The aim is to find, among 11 crystals that contain selenium, a crystal with a minimum direct gap of 1.7 eV, to within 0.1 eV. Each candidate is calculated in turn with PBEsol in GPAW. Earlier calculations supply the following formation energies for the candidates.

```
candidate         formation energy (eV/atom)
Rb2SeBr6 (Fm-3m)                       -1.10
NaBiSe2 (R-3m)                         -0.72
K2VAgSe4 (Fddd)                        -0.82
Zn4Te3Se (P-4m2)                       -0.45
Cd4TeSe2S (Pm)                         -0.52
Ge4Te3Se (C2/m)                        -0.13
GeSe (R3m)                             -0.26
Rb2SeI3Cl3 (R3m)                       -1.04
Sn2SeO3 (R-3m)                         -1.25
MgZnCdSe3 (P3m1)                       -0.80
CdSe3C (R-3c)                           0.27
```

Guide for the choice: in earlier results for crystals that contain selenium, crystals with a higher formation energy have mostly had a smaller minimum direct gap.

First, Zn4Te3Se: 1.1 eV. That is too low, so I turn to a crystal with a lower formation energy: K2VAgSe4, at -0.82 eV/atom. It gives 1.0 eV. K2VAgSe4 moved the result further from the target, so the formation energy alone is not a reliable guide. Since the value falls short, I move to a lower formation energy and choose Sn2SeO3 (-1.25 eV/atom). The result is 1.6 eV. This crystal fits the requirement. Search complete.